**Finding the biaxial strain in the (001) plane at which TiCoSb (half-Heusler) reaches a target minimum direct gap**

At which biaxial strain in the (001) plane does the minimum direct gap of TiCoSb (half-Heusler) reach 2.375 eV, within 0.009 eV? Calculations with HSE06 in PySCF should answer this. Relaxation of the structures was done separately, with PBEsol. The available settings are -1.2, 0, +1.2 and +2.4 %, and no others.

A first run at 0 % comes out at 2.557 eV. The value is above the target. To see which way the setting acts, we try +1.2 % and get 2.474 eV. The linear estimate from the last two runs is about +2.6 %. The closest available setting is +2.4 %, and it gives 2.372 eV. This meets the target, and we stop.